This search looks for the biaxial strain in the (0001) plane that brings the in-plane stress of VMoN2 (P-3m1) to 11.2 GPa (tolerance 2.0 GPa). Calculations use PBEsol in the unnamed code. The available settings are limited to -3, -1.5, +1.5 and +3 %, and the answer must be sought among these.

Starting point +3 %, result 19.3 GPa. +1.5 % is the next setting to try, since the current value is too high and more stretching needs more tensile stress. It comes out at 10.3 GPa. That is within the tolerance, so the search stops here after two runs.